Candidates from a set of 10 films that contain gallium are calculated in turn, with LDA in Quantum ESPRESSO, until one has an ionisation energy within 0.100 eV of 7.213 eV. The geometries come from an earlier relaxation with PBE.

Earlier calculations give the band gap for every candidate. The values are as follows.

```
candidate,crystal structure,film,band gap (eV)
GaIn2Sb3(100),I-4m2,9.2 Å,0.40
GaAlN2(11-20),P3m1,9.5 Å,2.21
GaInSb2(11-20),P3m1,9.1 Å,0.87
Sc2GaN3(10-10),P-3m1,10.9 Å,1.02
Al2GaP2N(100),I-4m2,7.3 Å,0.77
GaPO4(100),I-4,10.0 Å,3.01
GaInAsP(11-20),R3m,8.3 Å,1.05
Ga2O3(0001),R-3c,9.1 Å,2.55
AlGaInAs3(11-20),P3m1,10.4 Å,0.84
AgGaS2(110),I-42d,8.2 Å,1.46
```

Previous results for films that contain gallium relate the two properties. Those with a larger band gap mostly have a higher ionisation energy, and this directs the choice.

1. For the first candidate, AgGaS2(110), the calculated ionisation energy is 6.193 eV.
2. A value below the target calls for a larger band gap. The choice is Ga2O3(0001), whose band gap is 2.55 eV, and its result is 7.196 eV.

The result matches the target of 7.213 eV within the tolerance. This crystal is the one looked for.